We want the biaxial strain in the (0001) plane at which In6SbAs2P3 (P3m1) has a volume per atom of 29.27 Å³, give or take 0.03 Å³. To find it we run PW91 calculations with SIESTA 5.4.2. Now, runs can be done at -1.5, -1, -0.5 and 0 %, but not at any other setting.

Beginning at -1.5 %, the result is 28.84 Å³. The value so far is too low, and since stretching a crystal usually gives it more volume, the next setting to try is -0.5 %, which gives 29.26 Å³. That result is within the tolerance, and the search ends.